For Cd2Hg2SeS3 (P3m1), the biaxial strain in the (10-10) plane is sought at which the strain normal to the plane equals 2.19 % to within 0.20 %. The calculations employ PBE and were run in VASP 6.6.1. It should be noted that results can be obtained only at -2, -1, +1 and +2 %.

The initial run was made at +2 % and produced -2.09 %. The value obtained so far is too low. Since a crystal that is stretched in a plane usually gets thinner across it, the next run was made at +1 %, which gives -1.08 %. On a straight-line estimate through the last two results, the target lies at about -2.2 %. The next run was therefore made at -2 %, the nearest possible setting, and gave 2.20 %. This lies within the tolerance of the target, and the search is concluded after three runs.